The task is to find one of 10 crystals of space group Cmmm whose Fermi velocity is 6.989 ×10⁵ m/s, within 0.200 ×10⁵ m/s. The Fermi velocity is obtained from calculations with PBE in GPAW, made for a single candidate at a time. Before these calculations were made, the structures had been relaxed with a different method, PBEsol. For guidance we have the mean atomic mass of each candidate, which is known in advance and given in the following table.

```
candidate  mean atomic mass (u)
Co2NiPd                      71
TaAg                        144
MnCu3                        61
Co2NiPt                      93
WMo                         140
HfTiGe2                      93
MnZn3                        63
Nb2WMo                      116
AlTl                        116
Ti2SiGe                      49
```

For crystals of space group Cmmm, earlier results suggest a simple guide: a higher mean atomic mass usually comes with a higher Fermi velocity. The choice of candidates follows this rule. We begin with MnZn3, for which the calculation gives 4.066 ×10⁵ m/s. Being too low, this points towards a higher mean atomic mass. The candidate Co2NiPt, with a mean atomic mass of 93 u, gives 3.293 ×10⁵ m/s. That Co2NiPt moves the result away from the target runs against the rule of thumb and indicates that more than the mean atomic mass is involved. The search continues from here. To raise the result, a crystal with a higher mean atomic mass is chosen, namely WMo at 140 u, and it yields 7.713 ×10⁵ m/s. Being too high, this points towards a lower mean atomic mass. The candidate Nb2WMo, with a mean atomic mass of 116 u, gives 6.898 ×10⁵ m/s. The value lies within the tolerance, so this is the crystal the search was meant to find.